Screening crystals of two elements by cohesive energy

Among 11 crystals of two elements, which one reaches a cohesive energy of 5.44 eV/atom, within 0.09 eV/atom? We calculate the cohesive energy with AFQMC in the unnamed plane-wave code, candidate by candidate.

For each candidate, the mean atomic mass is already known:

```
candidate     structure  mean atomic mass (u)
MgO         zinc blende                  20.2
SiC         zinc blende                  20.0
CdF2           fluorite                  50.1
GeC         zinc blende                  42.3
PbTe        zinc blende                 167.4
CaF2           fluorite                  26.0
MgS         zinc blende                  28.2
MgSe        zinc blende                  51.6
Be2C       antifluorite                  10.0
BeS         zinc blende                  20.5
GaSb        zinc blende                  95.7
```

Earlier results on crystals of two elements help here. Where the mean atomic mass is higher, the cohesive energy is mostly lower. The next candidate is chosen on this basis.

Starting with MgS, we obtain 3.98 eV/atom.

The result is too low. SiC has a lower mean atomic mass, namely 20.0 u. It comes out at 6.47 eV/atom.

The result is too high. CaF2 has a higher mean atomic mass, namely 26.0 u. It comes out at 5.45 eV/atom.

The target was 5.44 eV/atom. This crystal meets it, so the search stops here.